The aim here is to find the biaxial strain in its plane for which MoSeS (single layer) has an electron affinity of 3.94 eV, within 0.02 eV, using SCAN calculations in VASP. Runs are limited to -3, -1.5, 0, +1.5 and +3 %, and no intermediate settings are available.

The initial calculation at 0 % yields 4.18 eV. The value exceeds the target. Since one run alone does not indicate the direction, we try +3 % next and obtain 4.63 eV. Drawing a straight line through the two most recent points gives about −1.6 % for the target. The closest setting we can use is −1.5 %, and it yields 3.98 eV. Moving further in the same direction, to −3 %, is the next step, since the last one was right but insufficient. It gives 3.94 eV. The result of 3.94 eV at −3 % is within the tolerance, which completes the search after four runs.